A search over the biaxial strain in the (001) plane for a target mean nearest-neighbour distance in Ga3AsP2 (Cc)

Here I looked for the biaxial strain in the (001) plane that gives Ga3AsP2 (Cc) a mean nearest-neighbour distance of 2.3620 Å, allowing a deviation of 0.0030 Å. All runs used PBEsol in VASP 6.6.1. Keep in mind that we can only run the calculations at -3, -2, -1 and 0 %, so the answer has to be one of those settings.

A first run at -1 % gives 2.3536 Å. The current result is too low, and stretching a crystal usually moves its atoms apart. Putting those two together, the next setting to try was 0 %. It gave 2.3671 Å. The search ends without a match. The target of 2.3620 Å falls between the results for the neighbouring settings -1 % and 0 %, and both miss it by more than the tolerance. 0 % comes closest, with 2.3671 Å. Interpolating linearly, the target would be reached at roughly -0.4 %.